# Finding a given electron affinity among films with (010) faces that contain oxygen

Which of 13 films with (010) faces that contain oxygen has an electron affinity of 3.022 eV, within 0.200 eV? I calculated the electron affinity for one candidate at a time, using HSE06@PBE in GPAW. The crystal structures had been relaxed with r2SCAN before these calculations.

Earlier calculations already give the band gap of every candidate. They are listed below.

| candidate | crystal structure | film | band gap (eV) |
|---|---|---|---|
| SiO2(010) | Cc | 8.7 Å | 3.7 |
| Ca2PbO4(010) | Pbam | 9.7 Å | 2.9 |
| GeSnO4(010) | Cmmm | 10.0 Å | 2.5 |
| LiHC2O2(010) | P-1 | 14.1 Å | 4.5 |
| YNbO4(010) | C2/c | 10.9 Å | 5.5 |
| MgHf2O5(010) | Cmcm | 10.3 Å | 5.1 |
| Na3PN2O6(010) | Imm2 | 15.7 Å | 4.2 |
| LaLuO3(010) | P2_1/m | 5.6 Å | 3.9 |
| LaTaO4(010) | P2/c | 5.7 Å | 6.4 |
| AlGaO3(010) | Cc | 8.4 Å | 4.9 |
| Au2O3(010) | Fdd2 | 12.8 Å | 1.3 |
| ZrSiGe2O8(010) | Cmmm | 9.6 Å | 3.8 |
| PbSO3(010) | P2_1/m | 8.0 Å | 3.6 |

In earlier results for films with (010) faces that contain oxygen, the electron affinity was mostly smaller where the band gap was larger. I took this as the guide for the search.

1. The search begins with AlGaO3(010), whose electron affinity is 3.547 eV.
2. That is too high, so the next candidate has a larger band gap: YNbO4(010), at 5.5 eV. It gives 2.785 eV.
3. A straight line through the last two results puts the target at a band gap of about 5.3 eV. Of those left, MgHf2O5(010) comes nearest (5.1 eV), and it gives 3.212 eV.

So the answer is MgHf2O5(010): its value of 3.212 eV is close enough to 3.022 eV.